Finding the share of Ga replaced by Sc that gives ZnGa2O4 (spinel) a chosen bulk modulus

Let me now determine at which share of Ga replaced by Sc the bulk modulus of ZnGa2O4 (spinel) equals 185.41 GPa to within 2.00 GPa. I calculate it with r2SCAN+D3(BJ), running the unnamed code. I can only run the calculation at 25, 50, 75 and 100 %, so I will restrict the search to these settings.

Starting at 50 %, I find 180.34 GPa. So far the result is too low, but one point alone does not show the direction. At 75 % I obtain 173.85 GPa. Drawing a straight line through the last two results, I expect the target near 30 %. I take the closest available setting, 25 %, and get 189.53 GPa. The search stops here without success. The results for 25 % and 50 % enclose 185.41 GPa, but both fall outside the tolerance. Of the two, 25 % comes closest with 189.53 GPa. A linear estimate between them gives about 36 %.